For PbTe (rock salt), the share of Pb replaced by Hg giving a mean nearest-neighbour distance of 3.2405 Å (within 0.0100 Å) is determined by PET-OMat-S calculations in UPET. Only the settings 0, 25, 50, 75 and 100 % are accessible to the calculations.

The first run, at 50 %, gives 3.1884 Å. The result falls short of the target, but one run cannot show the direction. A second run, at 0 %, yields 3.2863 Å. Fitting a straight line to the last two runs puts the target near 23 %. At 25 %, the nearest available setting, the result is 3.2398 Å. This is within tolerance of the target, 3.2405 Å, and the search ends after three runs.